## Finding the share of As replaced by P that gives GaAlAs2 (Cm) a chosen mean nearest-neighbour distance

We want the share of As replaced by P at which GaAlAs2 (Cm) has a mean nearest-neighbour distance of 2.399 Å, within 0.004 Å. To find it, runs are made with r2SCAN in the unnamed code. The choice of settings is limited to 0, 33.3, 50, 83.3 and 100 %, and no further values can be calculated.

We begin at 0 %, which gives 2.455 Å.
With the first setting already at the limit of the range and its result too high, every remaining candidate lies on one side. Next in line is 50 %, with a result of 2.389 Å.
The target lies between the results at 0 % and at 50 %, so the next run is at 33.3 %, between the two. It gives 2.399 Å.
The result falls within the tolerance, so no further runs are needed. In all, three runs were made.